# Identifying crystals that contain silver with a target density

The aim is to identify, from 13 crystals that contain silver, a crystal whose density equals 5.036 g/cm³ with a tolerance of 0.200 g/cm³. Candidates are calculated one after another with PET-MAD-S 1.6 in UPET 0.3.1. Each candidate is listed below together with its mean atomic mass, which is known beforehand.

| candidate | mean atomic mass (u) |
|---|---|
| Tl2Ag2AsCl (Pmn2_1) | 122.48 |
| Sc3AgAs2Te2 (P-4m2) | 80.97 |
| Ag6SeC (P-6m2) | 92.28 |
| SrAgHSe (P4/nmm) | 68.87 |
| In2CuAgTe4 (I-4) | 113.93 |
| ScAlAg2 (Heusler) | 71.92 |
| AgSiF6 (P-1) | 31.24 |
| TlAgSe (Pnma) | 130.41 |
| Cs2KAgF6 (Fm-3m) | 52.68 |
| Mg3ScAg4 (Im-3m) | 68.67 |
| YAgS2 (R-3m) | 65.22 |
| LaGa3Ag (I-4m2) | 91.19 |
| Ag3Sb (P-6m2) | 111.34 |

Among crystals that contain silver, previous calculations show that a higher mean atomic mass generally accompanies a higher density. The selection is informed by this correlation.

We begin with Mg3ScAg4, for which the density is 6.111 g/cm³. With the value too high, a lower mean atomic mass is sought, and Cs2KAgF6 (52.68 u) is selected. It returns 4.431 g/cm³. The last two results, joined by a straight line, point to a mean atomic mass of about 58.44 u. Among the candidates left, YAgS2 is nearest, with 65.22 u, and gives 5.030 g/cm³. The target is reproduced within the tolerance, and this crystal is accordingly selected.